Which of 13 crystals that contain nickel has a Grüneisen parameter of 1.92, within 0.02? The Grüneisen parameter is calculated with PBEsol in VASP, one candidate at a time.

Table of formation energies for the candidates, taken from earlier calculations:

```
candidate,formation energy (eV/atom)
Lu3YNi4Sb4 (P-43m),-0.9134
LuNi2Si2 (I4/mmm),-0.8889
Al4Ni3Os (Im-3m),-0.6182
Co3NiSi8 (Pm-3m),-0.5758
AlNi (WC type),-0.4755
ZnNiCu2 (P4/mmm),-0.1334
Al2Ni (P-3m1),-0.3138
NiS (rock salt),-0.3172
Zr3TiNi4Sn4 (P-43m),-0.7023
ScNi2 (cubic Laves),-0.5342
YNi2 (cubic Laves),-0.4393
Ni2AgSn (Heusler),-0.1012
VNi3 (I4/mmm),-0.2679
```

Past results for crystals that contain nickel: where the formation energy is higher, the Grüneisen parameter is mostly larger too. Choosing candidates on that basis.

For LuNi2Si2, taken first, the calculated Grüneisen parameter is 1.70. The value is too low, so the next pick has a higher formation energy. Al4Ni3Os, with -0.6182 eV/atom, gives 1.90. This is the crystal sought (target 1.92). Search stopped after two runs.